The task is to find which of 15 crystals that contain hafnium has a volume per atom of 21.1 Å³, within 0.4 Å³. The volume per atom is calculated for one candidate at a time, with MACE-MPA-0 in MACE 0.3.16. What we know beforehand is the mean atomic mass of every candidate, listed here:

```
candidate,mean atomic mass (u)
Ba3Hf2PbO9 (P4/mmm),75
HfTaN (P4/nmm),124
Hf2SnPb3O9 (P4/mmm),83
Hf2N (rutile),124
Hf2TiMoO8 (Pm),52
HfTiNbVO8 (Pmmm),42
BaSrHf2O6 (Cmmm),68
HfCo5NiGe6 (Cmm2),74
HfSnPbC (P3m1),129
ZrHf2SiO8 (Cmm2),50
Zr2HfPb3O9 (Cmmm),75
Hf2CN (Pmmn),96
Hf3Ta (Pmm2),179
Zr3Hf3C4 (P3m1),86
HfAl (P4/mmm),103
```

Within crystals that contain hafnium, those with a higher mean atomic mass have in earlier results mostly shown a larger volume per atom, so the mean atomic mass serves as a guide when choosing among the candidates.

For the first candidate, HfCo5NiGe6, the calculation gives 13.4 Å³. Since the result is below the target, we turn to a crystal with a higher mean atomic mass, namely Hf3Ta (179 u). It gives 21.3 Å³. We have therefore found the crystal in question and can stop here.